One of 15 crystals of three elements is wanted whose band gap is 0.416 eV within 0.070 eV. The band gap comes from sX-LDA runs in VASP, one crystal per run. The candidates and their mean nearest-neighbour distances, as obtained in earlier calculations:

<table>
<tr><th>candidate</th><th>mean nearest-neighbour distance (Å)</th></tr>
<tr><td>La3InO (Pm-3m)</td><td>2.72</td></tr>
<tr><td>MgAuSb (half-Heusler)</td><td>2.77</td></tr>
<tr><td>La3YO (Pm-3m)</td><td>2.78</td></tr>
<tr><td>Zr2PtS6 (P-31m)</td><td>2.43</td></tr>
<tr><td>ZrPt2S6 (P-31m)</td><td>2.39</td></tr>
<tr><td>In2TeSe (P3m1)</td><td>2.72</td></tr>
<tr><td>ZnSnSb2 (I-42d)</td><td>2.67</td></tr>
<tr><td>Ga2TeSe (P3m1)</td><td>2.50</td></tr>
<tr><td>Al2TeSe (P3m1)</td><td>2.52</td></tr>
<tr><td>MgAgSb (half-Heusler)</td><td>2.79</td></tr>
<tr><td>Al2SbAs (P-6m2)</td><td>2.66</td></tr>
<tr><td>HgCdSe2 (Cm)</td><td>2.63</td></tr>
<tr><td>ZnCdSe2 (Cm)</td><td>2.50</td></tr>
<tr><td>InSiTe3 (P-31m)</td><td>2.54</td></tr>
<tr><td>MgInSb (half-Heusler)</td><td>3.02</td></tr>
</table>

In earlier results for crystals of three elements, mean nearest-neighbour distances and band gaps mostly move in opposite directions: a larger mean nearest-neighbour distance, a smaller band gap. The selection follows this trend.

First run: MgAgSb, giving 0.000 eV. The value falls short of the target, so the next candidate has a smaller mean nearest-neighbour distance. ZnSnSb2, at 2.67 Å, gives 0.402 eV. It meets the target 0.416 eV, and the search ends with this crystal.